**Finding the strain along [010] under uniaxial stress that gives Co3NiSi8 (C2/m) the wanted volume per atom**

At what strain along [010] under uniaxial stress does the volume per atom of Co3NiSi8 (C2/m) come to 12.553 Å³ (within 0.005 Å³)? To find out, we ran PBEsol calculations in VASP. The available settings are -1, -0.5, 0, +0.5 and +1 %, and no others can be run.

The first run, at +1 %, gives 12.614 Å³. So far the result is too high. The physics helps here: stretching a crystal usually gives it more volume. Following that, we go to +0.5 %, which gives 12.589 Å³.

From a straight line through the last two points, the target should be at roughly -0.22 %. At 0 %, the nearest setting, we get 12.564 Å³. Right direction, but still short of the target. We continue to -0.5 % and get 12.541 Å³. So the target of 12.553 Å³ is bracketed by two neighbouring settings, -0.5 % and 0 %, without either being close enough. The closest result is 12.564 Å³, for 0 %. A linear estimate between the two puts the crossing at about -0.24 %.